Finding the strain along [0001] under uniaxial stress at which HfFe2 (P6_3/mmc) reaches a given volume per atom

Consider HfFe2 (P6_3/mmc). Calculations with PBE in VASP are used to find the strain along [0001] under uniaxial stress at which its volume per atom equals 14.27 Å³, to within 0.01 Å³. We are restricted to the settings 0, +0.75, +1.5 and +2.25 %, and no other runs can be performed.

A first calculation at +1.5 % yields 14.22 Å³.
So far the value is too low. Since stretching a crystal usually gives it more volume, the next setting should lie on the side that corrects this, and we therefore try +2.25 %, which gives 14.28 Å³.
The result is within the tolerance of the target, so we stop here, having made two runs.
Interpolation between the calculated points puts the setting for exactly 14.27 Å³ at roughly +2.125 %.